The aim is to find which of 9 crystals of space group P4/nmm that contain germanium has a quasiparticle mass enhancement of 1.117, to within 0.004. The quasiparticle mass enhancement is calculated with PBEsol+DMFT in w2dynamics, one candidate at a time. All crystal structures were relaxed beforehand with r2SCAN. The calculations assume a paramagnet at 600 K. The table below gives the maximum instantaneous d-shell moment of each candidate, taken from earlier calculations.

```
candidate,max. instantaneous moment of a d shell (μB)
NiSiGe,0.979
CaNiGe,0.975
AlCoGe,1.316
CoSiGe,1.297
TiVGe,1.848
ZrTiGe,1.646
HfTiGe,1.642
NiPdGe,0.971
NiPtGe,0.960
```

In earlier results for crystals of space group P4/nmm that contain germanium, a larger quasiparticle mass enhancement was mostly found where the maximum instantaneous d-shell moment was larger. This relation, limited to crystals of space group P4/nmm that contain germanium, is used to select candidates.

For ZrTiGe, the first candidate, the quasiparticle mass enhancement comes out at 1.155. The result is above the target, which points to a crystal with a smaller maximum instantaneous d-shell moment. AlCoGe, whose maximum instantaneous d-shell moment is 1.316 μB, gives 1.220. With AlCoGe the result moves the wrong way, so the maximum instantaneous d-shell moment is only a rough guide. The search continues from here. Since the result exceeds the target, NiPtGe is chosen next for its smaller maximum instantaneous d-shell moment of 0.960 μB. Its value is 1.119. Being within the tolerance, this crystal satisfies the search, and no further candidates are examined.